# Locating a target maximum zone-centre phonon frequency without LO shift among crystals of three elements

The question is which of 14 crystals of three elements has a maximum zone-centre phonon frequency without LO shift of 223.2 cm⁻¹, within 20.0 cm⁻¹. The maximum zone-centre phonon frequency without LO shift is calculated for one candidate at a time with r2SCAN+D3(BJ) in the unnamed plane-wave code. Earlier calculations give the bulk modulus of each candidate, as listed below.

| candidate | structure | bulk modulus (GPa) |
|---|---|---|
| LiWO3 | R-3c | 166 |
| Hg3SeS2 | Imm2 | 58 |
| YTlO3 | R32 | 143 |
| WMoO4 | Cm | 111 |
| Al3AsP2 | P3m1 | 88 |
| LiCuS | half-Heusler | 78 |
| Al4Se3S | P3m1 | 32 |
| MgCuBi | half-Heusler | 68 |
| Ba6GaN5 | P6_3/mcm | 58 |
| ZnSiN2 | P-6m2 | 217 |
| MgCdCl4 | C2/m | 23 |
| W4TeS7 | P3m1 | 60 |
| CdHgCl4 | C2/m | 22 |
| CdHg3O4 | Pm | 65 |

The choice draws on earlier results for crystals of three elements: those with a higher bulk modulus mostly show a higher maximum zone-centre phonon frequency without LO shift. For MgCdCl4, the first candidate, the maximum zone-centre phonon frequency without LO shift comes out as 301.5 cm⁻¹. With the result too high, CdHgCl4 is chosen for its lower bulk modulus of 22 GPa. It yields 226.4 cm⁻¹. Thus the crystal being looked for is found after two runs.